Si (diamond): transverse strain controlled by strain along [001] under uniaxial stress

Question: at which strain along [001] under uniaxial stress does the transverse strain of Si (diamond) reach -0.475 %, within 0.090 %? Calculations with PBEsol in VASP answer it. The accessible settings are limited to -3, -1.5, +1.5 and +3 %.

First run: +3 %, giving -0.807 %. The result so far is too low. As a crystal that is stretched in one direction usually shrinks across it, the search moves to +1.5 %, which yields -0.416 %. This meets the target: +1.5 % gives -0.416 %, after two runs. By interpolation, the setting for exactly -0.475 % is about +1.73 %.